Finding the biaxial strain in the (0001) plane that gives Sc (R-3m) a desired Fermi velocity

For Sc (R-3m), we searched for the biaxial strain in the (0001) plane that brings the Fermi velocity to 2.113 ×10⁵ m/s, allowing a deviation of 0.005 ×10⁵ m/s, using PBEsol as implemented in VASP. Runs are available at -1, 0, +1 and +2 % and at no other settings.

Beginning at 0 %, we find 2.079 ×10⁵ m/s. The value lies below the target. With only one point we cannot tell the direction, so we tried +1 % next and obtained 2.111 ×10⁵ m/s. That result lies within the tolerance, and no further runs were needed. The search took two runs in total.